Search for the strain along [0001] under uniaxial stress that brings the mean nearest-neighbour distance of Ga2AsP (R3m) to 2.4657 Å, within 0.0008 Å, using GFN1-xTB calculations in tblite 0.8.0. The available settings are 0, +0.8, +1.6 and +2.4 %. No runs are possible between or beyond them.

First run at 0 %: 2.4523 Å. The result is too low, and stretching a crystal usually moves its atoms apart. Moved to +0.8 % accordingly, which gives 2.4587 Å. From a linear estimate the target lies at about +1.68 %. The run at +1.6 %, as near as is available, gives 2.4652 Å. This is close enough to 2.4657 Å, so the search ends here, after three runs.

The runs, tabulated in the order they were performed:

```
strain (%)	mean nearest-neighbour distance (Å)
0	2.4523
0.8	2.4587
1.6	2.4652
```